## Determination of the pressure at which SiGe (P3m1) attains a specified volume per atom

The pressure at which the volume per atom of SiGe (P3m1) reaches 21.6 Å³, within 0.1 Å³, is sought. It is determined by calculations with PET-OMat-S in UPET 0.3.1. Runs are limited to the following settings: 0, 1, 2 and 4 GPa.

The first run, at 0 GPa, gives 22.0 Å³. So far the value is too high. It is known that pressure lowers the volume per atom, and the search is therefore moved to 2 GPa, where 21.4 Å³ results. On a straight line through the last two results the target lies near 1.3 GPa. This is approximated by 1 GPa, which gives 21.7 Å³. The result agrees with the target, 21.6 Å³, to within the tolerance. The search is therefore stopped.